## Tuning the ionisation energy of PtSe2 (single layer) by share of Se replaced by S

Calculations with PBE, done in VASP, are used to find the share of Se replaced by S at which the ionisation energy of PtSe2 (single layer) comes to 5.889 eV, within a tolerance of 0.030 eV. For reference, the available settings are 0, 33.3, 66.7 and 100 %, and no others.

The first run, at 100 %, gives 6.343 eV. A value above the target at the outermost setting leaves settings on one side only. The next, 33.3 %, yields 5.882 eV. That is close enough to the target of 5.889 eV, and the search stops here.